# Share of Cd replaced by Mg as a control parameter for the volume per atom of ZnCdO2 (P3m1)

This protocol describes a search for the share of Cd replaced by Mg at which the volume per atom of ZnCdO2 (P3m1) equals 12.126 Å³ within 0.100 Å³. All runs use PBEsol in VASP. For this question, only the settings 0, 25, 50, 75 and 100 % are open to us in the runs.

The starting point is 100 %, with a result of 11.858 Å³.

Because the opening run was made at an extreme setting and already gave a value that is too low, the search can only move in one direction. We continue with 75 %, which yields 12.344 Å³. Since 75 % and 100 % are adjacent settings and their results lie on opposite sides of the target of 12.126 Å³, the search cannot go further. Neither is close enough. Of the two, 75 % comes nearer, giving 12.344 Å³. Drawing a straight line between the two results, the target would lie at about 86 %.